The task is to find, among 11 films that contain tin, a crystal with an ionisation energy of 5.29 eV to within 0.08 eV. Each candidate is calculated in turn with r2SCAN in the unnamed code.

For each candidate, the band gap has already been calculated, and these values are collected in the following table.

```
candidate             crystal structure                    film  band gap (eV)
CaSnO3(11-20)                       R-3                  11.0 Å           2.90
Si3Sn(11-20)                       P3m1         6.0 Å, H-capped           2.30
SiGeSnN4(010)                    P2_1/m                   6.3 Å           1.01
GeSnSeS(11-20)                      R3m                   4.0 Å           1.38
GeSn2C(100)                      Pmn2_1                   7.8 Å           0.45
Mg2SnO4(100)                       Pbam                  13.0 Å           2.32
IrSnSe(100)                      P2_1/c                  11.8 Å           0.28
Si2Sn(100)                         Imma         8.1 Å, H-capped           0.92
Zn2GeSnAs4(100)                     I-4                  11.5 Å           0.60
Ba6Sn3Pb3Se4O14(100)                  –  9 Å, Se at the surface           0.17
SnGeSiC(11-20)                      R3m                   7.5 Å           0.34
```

Earlier results for films that contain tin show that those with a larger band gap mostly have a higher ionisation energy, and this guided the choice of candidates. Starting with GeSnSeS(11-20), the calculated ionisation energy is 5.04 eV. To raise the result, we choose a crystal with a larger band gap, Si3Sn(11-20) at 2.30 eV, which gives 5.26 eV. This is the crystal that was sought, and the search ends here.